# Density of Nb5Si3 (P6_3/mcm) versus pressure: search for a target value

The aim is to find the pressure at which the density of Nb5Si3 (P6_3/mcm) reaches 7.075 g/cm³, within 0.010 g/cm³. Calculations with PBE in VASP are used. Only the settings 0, 2, 4, 6 and 8 GPa are accessible to the calculations.

The run at 4 GPa comes first and gives 7.120 g/cm³.

The current value is too high, and pressure raises the density. The search therefore moves to 2 GPa, which yields 7.049 g/cm³.

The target of 7.075 g/cm³ lies between the results for 2 GPa and 4 GPa, which are neighbouring settings, yet neither result is within tolerance. The search ends without a match. The nearest result, 7.049 g/cm³, comes from 2 GPa. Linear interpolation places the target at about 2.7 GPa.